This search seeks the number of layers for which ZnCd3Se4 (I-42m) has an effective hole mass of 0.665 mₑ, with a tolerance of 0.020 mₑ. Each run is a PBE+D3(BJ) calculation performed in the unnamed plane-wave code. Calculations are available only at the following settings: 1, 2, 3 and 5 layers.

The initial setting is 5 layers. This gives 0.276 mₑ.

The first run used the extreme setting, and the value it gave is too low. Only settings on one side of the range remain, so 2 layers is tried next. It gives 0.554 mₑ.

The direction of the last step was correct, but its size was insufficient. At 1 layer, further along, the result is 0.675 mₑ.

The run at 1 layer gives 0.675 mₑ, which lies within the tolerance. The search thus ends after three runs.